For KLaSn2O6 (P4/mmm), at which strain along [001] under uniaxial stress does the volume per atom come to 13.284 Å³ within 0.010 Å³? This is settled by PBEsol calculations in Quantum ESPRESSO. The set-up allows -2, -1, 0, +1 and +2 % only, so any answer has to come from one of these.

The first run, at 0 %, gives 13.425 Å³. Current result too high. Physically, stretching a crystal usually gives it more volume. That points towards -1 %, which returns 13.356 Å³. By a linear estimate the target sits at about -2.0 %, so the next run is at the nearest available setting, -2 %. Result: 13.289 Å³. Inside the tolerance, so no further runs are needed. Three runs in all.